For YS (rock salt), a lattice parameter a of 5.410 Å is wanted, with a tolerance of 0.005 Å. The pressure is changed from run to run, and the lattice parameter a is calculated each time with PBEsol in VASP. Runs are restricted to a fixed set of settings, namely 0, 1.5, 3, 4.5 and 6 GPa.

The search is started at 0 GPa, where 5.458 Å is obtained. A value that is too high has been obtained. As pressure usually shortens the lattice parameters, the next run is made at 3 GPa. This run yields 5.408 Å. This is within the tolerance, so the search is complete. If the runs are interpolated, exactly 5.410 Å would be reached at about 2.88 GPa.